Sb2TeSe2 (single layer): the biaxial strain in its plane required for a prescribed minimum direct gap

We sought the biaxial strain in its plane at which the minimum direct gap of Sb2TeSe2 (single layer) reaches 0.899 eV, within 0.007 eV, using PBE calculations in VASP. Runs can be carried out only at 0, +1.5, +3 and +4.5 %, with no intermediate settings.

We began at 0 %, which yields 1.037 eV.

With the first run placed at one end of the range of settings and its result too high, all remaining candidates lie on a single side. Among them, +3 % comes next, and it gives 0.951 eV.

From a straight line through the last two points, the target should lie at roughly +4.8 %. The run at +4.5 %, the nearest setting available, yields 0.903 eV.

The value is within the tolerance, which ends the search.